We want to know at which biaxial strain in the (010) plane the density of Fe2CoPt2Ir3 (Pmm2) comes to 17.585 g/cm³, allowing 0.020 g/cm³ either way. CHGNet 0.3.0 calculations in the chgnet package will tell us. The available runs cover -3, -2, -1 and 0 %, and no other settings.

The calculation at 0 % comes out at 17.371 g/cm³.

We move to -2 %, since the value so far is too low and stretching a crystal usually lowers its density. This run gives 17.572 g/cm³.

The result is within the tolerance, and the search is finished after two runs.